# Target band gap among crystals of space group I-4m2

Goal: a band gap of 0.79 eV ± 0.09 eV among 12 crystals of space group I-4m2. Candidates are calculated one by one (PBEsol, GPAW 26.7.0). Structures: relaxed with r2SCAN before these calculations. The mean atomic mass, already known, is listed for each candidate:

```
candidate,mean atomic mass (u)
GeBi2Te2Se2,129.1
ZrTiO4,33.8
MgScS2I,52.1
ZrHfS4,66.3
ScTaSiGeO8,37.9
HfTiO4,48.4
Si5Sn,43.2
GaPbBiTe4,142.3
TiSnO4,38.4
In3P2N,70.1
Al2BAsP2,33.6
BaSrCu4O4,54.3
```

Earlier results for crystals of space group I-4m2 show that those with a higher mean atomic mass mostly have a smaller band gap. This guides the choice. BaSrCu4O4 comes first and yields 1.63 eV. Too high. Next is In3P2N, whose mean atomic mass is higher (70.1 u). Result: 0.00 eV. A straight line through the last two results puts the target at a mean atomic mass of about 62.4 u. Nearest among those left is ZrHfS4 (66.3 u), which gives 0.36 eV. Result: none found. The results so far and the search rule place the wanted mean atomic mass between 54.3 u and 66.3 u, but no untried candidate lies in that range. Closest: ZrHfS4, with 0.36 eV.